I searched for the share of W replaced by Ta at which the mean nearest-neighbour distance of HfWN2 (P-6) comes to 2.136 Å, with a tolerance of 0.001 Å, running SevenNet-0 in SevenNet. For this I'm restricted to runs at 0, 33.3, 66.7 and 100 %.

First I tried 66.7 %. That gives 2.146 Å. The value is above the target, and with a single point I can't tell the direction, so I tried 33.3 % next, which gives 2.140 Å. A linear estimate from the last two runs gives roughly 11 %, so the next run was at 0 %, the closest I can do, with 2.134 Å. The target of 2.136 Å lies between the results for 0 % and 33.3 %, which are neighbouring settings, but neither result is within the tolerance. The closer one is 0 %, with 2.134 Å. A straight line between the two results reaches the target at about 11 %.